At which biaxial strain in the (111) plane does Fe3Ni (Cu3Au type) attain a maximum atomic spin moment of 1.52 μB, to within 0.02 μB? This was determined from PBEsol calculations performed with GPAW 26.7.0. Calculations are available only at the following settings: -3.6, -2.4, -1.2 and 0 %.

The search started at 0 % with a result of 1.82 μB. A value above the target at the limiting setting restricted the search to the settings on the opposite side. Accordingly, -2.4 % was chosen for the second run, and it gave 1.61 μB. From a linear estimate based on the last two runs, the target should be reached near -3.4 %. The run at -3.6 %, the nearest available setting, gives 1.52 μB. This lies within the tolerance of the target value, and the search therefore stops here.